The question is which pressure gives Ti2CO2 (I-4m2) a volume per atom of 11.52 Å³, within 0.08 Å³. It is answered by calculations with PBEsol, carried out in VASP. Calculations are available only at the following settings: 0, 3, 6, 9 and 12 GPa.

The first run, at 0 GPa, gives 12.61 Å³.

Because pressure lowers the volume per atom, a value that is too high points the search towards 3 GPa, where the result is 11.88 Å³.

This is closer, but not yet close enough, so 6 GPa is tried next, further in the same direction. It gives 11.50 Å³.

As this falls within the tolerance, the search is complete.

Interpolated between the runs, the setting for exactly 11.52 Å³ is about 5.84 GPa.